### Which of the mercury-doped crystals has the wanted substitution energy

The task is to find, among 13 mercury-doped crystals, one whose substitution energy is 1.699 eV within 0.100 eV. The substitution energy comes from r2SCAN calculations in the unnamed plane-wave code, run for one candidate at a time.

For each candidate, the distance to the site's neighbours from earlier calculations is as follows.

| candidate | crystal structure | defect | mean distance to neighbours (Å) |
|---|---|---|---|
| SrAlGaS4 | P4/nbm | Hg-doped, cell of 28 atoms | 2.5010 |
| SrGa2Au2 | Cmme | Hg-doped, cell of 30 atoms | 2.8417 |
| ZnTe | wurtzite | Hg-doped, cell of 36 atoms | 2.8057 |
| ZnAg2I4 | Pmn2_1 | Hg-doped, cell of 28 atoms | 2.8339 |
| TiAl2 | I4_1/amd | Hg-doped, cell of 24 atoms | 2.8507 |
| AlGa2InAs4 | R3m | Hg-doped, cell of 48 atoms | 2.6177 |
| Al7Si | P4/mmm | Hg-doped, cell of 64 atoms | 2.8729 |
| Al6GaP7 | Cm | Hg-doped, cell of 42 atoms | 2.5209 |
| Ag3Br2Cl | P-3m1 | Hg-doped, cell of 24 atoms | 2.9956 |
| Cu3PSe4 | Pmn2_1 | Hg-doped, cell of 32 atoms | 2.6804 |
| GaAlSb2 | I-42d | Hg-doped, cell of 40 atoms | 2.7672 |
| AlFe3 | Fm-3m | Hg-doped, cell of 32 atoms | 2.5922 |
| Sc6InCd | P-6m2 | Hg-doped, cell of 48 atoms | 3.1666 |

Earlier results for mercury-doped crystals show that those with a larger distance to the site's neighbours mostly have a lower substitution energy. That guides the choice of the next candidate.

First up is Hg-doped Al6GaP7. Its substitution energy comes out at 2.826 eV. The result is above the target, so I moved to a crystal with a larger distance to the site's neighbours, namely Hg-doped Cu3PSe4 at 2.6804 Å. It gives 1.063 eV. Linearly, the last two results point to a distance to the site's neighbours near 2.6229 Å. The next candidate is Hg-doped AlGa2InAs4, whose distance to the site's neighbours of 2.6177 Å is nearest, and it gives 1.661 eV. That is within the tolerance, so this crystal is the one being looked for.